The question is which strain along [001] under uniaxial stress gives YGaN2 (P-4m2) a transverse strain of -0.5 %, within 0.1 %. Runs at several settings with PET-OMAD-S in UPET answer it. For reference, the available settings are -1.5, -0.75, +0.75 and +1.5 %, and no others.

The first run, at -1.5 %, gives 0.6 %. So far the result is too high, and a crystal that is stretched in one direction usually shrinks across it. The search therefore continues with -0.75 %, and the value becomes 0.3 %.

The last two points define a straight line that meets the target at about +1.25 %. At +1.5 %, the closest available setting, the value is -0.5 %. That is close enough to the target of -0.5 %, and the search stops here.